To find which of 12 films with (010) faces has an ionisation energy of 6.675 eV within 0.080 eV, candidates are calculated one at a time with PBE in CP2K. Before these calculations, the structures were relaxed with a different method, PBEsol. For each candidate, the band gap is already known from earlier calculations:

| candidate | crystal structure | film | band gap (eV) |
|---|---|---|---|
| SiGe4Sn(010) | Imm2 | 4.1 Å, H-capped | 1.4 |
| AlBN2(010) | Cm | 4.0 Å | 1.0 |
| AlIn2SbP2(010) | Imm2 | 10.6 Å | 0.4 |
| HfTiO4(010) | P2_12_12 | 7.6 Å | 2.6 |
| Li4BrCl3(010) | C2/m | 7.3 Å | 4.9 |
| SnSiO4(010) | Cmmm | 6.4 Å | 1.7 |
| Na3Ag2Cl5(010) | Immm | 11.0 Å | 2.2 |
| YIn2Cu3O6(010) | C2/m | 5.1 Å | 0.9 |
| GaIn4As4P(010) | Imm2 | 4.2 Å | 0.9 |
| Si6Ge3C(010) | Cm | 7.5 Å | 0.2 |
| Cd5HgTe3Se3(010) | Cm | 20.0 Å | 0.6 |
| Al2In3SbP4(010) | Cm | 8.2 Å | 1.3 |

The choice is guided by a trend seen in earlier results for films with (010) faces: those with a larger band gap mostly show a higher ionisation energy.

The calculation for AlIn2SbP2(010), the first candidate, gives 4.628 eV.

Too low, so HfTiO4(010) is tried next, with a larger band gap of 2.6 eV. Its result is 6.451 eV.

The result is below the target. The next candidate, Li4BrCl3(010), has a larger band gap of 4.9 eV and gives 6.731 eV.

Since the value is within the tolerance, this crystal is the answer, and no further crystals need to be checked.